At which biaxial strain in the (001) plane does the elastic constant C12 of Mg3ZnO4 (P4/mmm) reach 110.15 GPa, give or take 2.00 GPa? Calculations with PBEsol in Quantum ESPRESSO can answer that. The possible settings are -2.4, -1.6, -0.8 and 0 %. Runs at other values are not an option.

A first calculation at 0 % yields 64.94 GPa. The opening run sat at one end of the range of settings, and its value was too low. With only one direction left to explore, we move to -1.6 %, which produces 93.74 GPa. On a straight line through the last two points, the target sits at about -2.51 %. The closest setting available is -2.4 %, with a result of 109.75 GPa. That is close enough, and the search ends.